Target: a density of states near the Fermi level of 0.759 states/eV per atom for BaCo2As2 (I4/mmm), with a tolerance of 0.010 states/eV per atom. We vary the biaxial strain in the (001) plane and calculate each case with PBEsol in VASP 6.6.1. Only 0, +1.5, +3 and +4.5 % are possible settings for a run here.

Run one, at 0 %: 0.941 states/eV per atom. The first run used an end of the available range and gave a value above the target. Only settings on one side remain, so +3 % is run next. It gives 0.759 states/eV per atom. That is within the tolerance, so the search stops here.